For Be3CdHgSe5 (Imm2), the strain along [100] under uniaxial stress is sought at which the volume per atom equals 21.689 Å³, with a tolerance of 0.030 Å³. The values are obtained from calculations with PBE in the unnamed code. Only the settings -2.4, -1.2, 0, +1.2 and +2.4 % are accessible to calculation.

The search begins at +1.2 %, where the result is 21.950 Å³. It is known that stretching a crystal usually gives it more volume. As the value at this stage is too high, the search proceeds to -1.2 %, which gives 21.687 Å³.

The target is thereby reached within the tolerance, and the search closes after two runs. Interpolating between the calculated points, the target of exactly 21.689 Å³ would be reached at approximately -1.18 %.